# Crystals of space group I4_1md: crystal with a given formation energy

Of 13 crystals of space group I4_1md, one with a formation energy of -2.94 eV/atom, within 0.10 eV/atom, is sought. Each candidate is calculated in turn with PBEsol in VASP.

For each candidate, the mean nearest-neighbour distance is already available from earlier calculations:

```
candidate  mean nearest-neighbour distance (Å)
TaRhO4                                   1.963
CeAlSn                                   2.821
ZrSiO4                                   1.806
LaIrP                                    2.609
SnSiO4                                   1.813
GdAgSeS                                  2.664
Au2BrCl                                  2.321
Sb2Te3                                   2.909
LiVCl4                                   2.341
V2SO2                                    1.948
NbN                                      2.205
HfSiO4                                   1.808
MgZnF4                                   2.000
```

Trend for crystals of space group I4_1md from earlier results: larger mean nearest-neighbour distance, mostly higher formation energy. The candidates are chosen accordingly.

Starting with SnSiO4, the formation energy comes out as -2.17 eV/atom. Too high, so a crystal with a smaller mean nearest-neighbour distance is next: ZrSiO4, with mean nearest-neighbour distance 1.806 Å. It gives -2.99 eV/atom. The target is -2.94 eV/atom, and this crystal meets it. Total: two runs.